At which share of Sn replaced by Pb does SnTe (rock salt) attain a lattice parameter a of 6.4119 Å within 0.0080 Å? I address this question with r2SCAN+rVV10 in the unnamed code. The settings available to me were 0, 25, 50, 75 and 100 %, and I have no results in between.

I start at 100 % and obtain 6.4896 Å.

I began at an extreme of the setting range and obtained a value above the target. That left settings on one side only, and I continued with 50 %, which yielded 6.4138 Å. This matches the target of 6.4119 Å within the tolerance, so I stopped the search after two runs.